# Matching the lattice parameter b of AlGa2InAs4 (Pm) to a goal through the share of As replaced by Se

Using PET-MAD-S 1.6 in UPET 0.3.1, we look for the share of As replaced by Se that brings the lattice parameter b of AlGa2InAs4 (Pm) to 4.0919 Å, with a tolerance of 0.0010 Å. The available settings are limited to 0, 6.25, 12.5 and 25 %.

Our first try is at 0 %, which gives 4.0846 Å. The value from the first run, made at one end of the range of settings, is too low. The remaining candidates all lie on one side of it. Taking 12.5 % next, we get 4.0915 Å. The result falls within the tolerance, so the search is finished after two runs.